A crystal with an electron affinity of 4.06 eV (tolerance 0.09 eV) is sought among 10 films with (110) faces. Each candidate is calculated in turn, using r2SCAN+rVV10 in VASP. Relaxation of the structures had been done with PBEsol in advance.

For reference, the band gap of each candidate, known from previous calculations, is tabulated here.

| candidate | crystal structure | film | band gap (eV) |
|---|---|---|---|
| PbS(110) | rock salt | 12.5 Å | 1.3 |
| Al3Sb2P(110) | – | 13 Å, P at the surface | 0.8 |
| TiO2(110) | rutile | 13.0 Å | 2.5 |
| In2SbAs(110) | – | 9 Å, As at the surface | 0.9 |
| Pb4Se3S(110) | P4/mmm | 6.0 Å | 1.6 |
| BaTe(110) | – | 10 Å, Ba at the surface | 1.8 |
| BaPbTe2(110) | – | 10 Å, Pb at the surface | 1.0 |
| ZrNF(110) | half-Heusler | 9.1 Å | 3.3 |
| InP(110) | zinc blende | 16.6 Å | 1.4 |
| SiGe(110) | zinc blende | 5.9 Å, H-capped | 1.7 |

For films with (110) faces, a larger band gap has mostly been found together with a smaller electron affinity in earlier results. The next candidate was selected on this basis. First run, Al3Sb2P(110): electron affinity 4.30 eV. Since the result is too high, In2SbAs(110) follows, its band gap being larger at 0.9 eV. It gives 4.05 eV. With this result the search ends, since this crystal is the one being looked for.